### Identification of a crystal with a given effective hole mass among crystals that contain germanium

One of 13 crystals that contain germanium is to be identified whose effective hole mass comes to 0.82 mₑ, within 0.03 mₑ. The candidates are calculated in turn with GLLB-SC in GPAW 26.7.0. The geometries on which these values rest were obtained by relaxation with HSE06. From earlier calculations, the band gap of the candidates is as follows.

```json
[
  {"candidate": "Zn3SiGe2P6", "structure": "C2", "band gap (eV)": 0.94},
  {"candidate": "Ge3Sn3N8", "structure": "Imm2", "band gap (eV)": 1.51},
  {"candidate": "Cd2SiGeP4", "structure": "I-4", "band gap (eV)": 2.21},
  {"candidate": "MgGeSb2", "structure": "I-42d", "band gap (eV)": 0.90},
  {"candidate": "Be2GeSnAs4", "structure": "I-4", "band gap (eV)": 1.18},
  {"candidate": "SiGe2Sn3N8", "structure": "Cm", "band gap (eV)": 1.81},
  {"candidate": "GeS2", "structure": "I-42d", "band gap (eV)": 4.36},
  {"candidate": "ZnGeP2", "structure": "P-4m2", "band gap (eV)": 0.63},
  {"candidate": "Si3GeC2", "structure": "Cmc2_1", "band gap (eV)": 1.98},
  {"candidate": "GeC", "structure": "zinc blende", "band gap (eV)": 2.66},
  {"candidate": "ZnGeO3", "structure": "R-3", "band gap (eV)": 4.55},
  {"candidate": "MgGeSbAs", "structure": "I2_12_12_1", "band gap (eV)": 1.02},
  {"candidate": "Si2GeSn3N8", "structure": "Cm", "band gap (eV)": 2.55}
]
```

Within crystals that contain germanium, those with a larger band gap have in earlier results mostly shown a larger effective hole mass. The next candidate is chosen with this in mind.

Ge3Sn3N8 is calculated first and gives 0.61 mₑ. Too low a result calls for a larger band gap. The candidate Si3GeC2, at 1.98 eV, gives 0.66 mₑ. Being below the target, the result points to a crystal with a larger band gap. For Cd2SiGeP4, with 2.21 eV, the calculation gives 0.30 mₑ. Against the expected tendency, Cd2SiGeP4 lies further from the target than the previous candidate. The band gap is thus not the only factor, and the search goes on. Being below the target, the result points to a crystal with a larger band gap. For Si2GeSn3N8, with 2.55 eV, the calculation gives 0.82 mₑ. With this result the search among the crystals is complete, after four runs.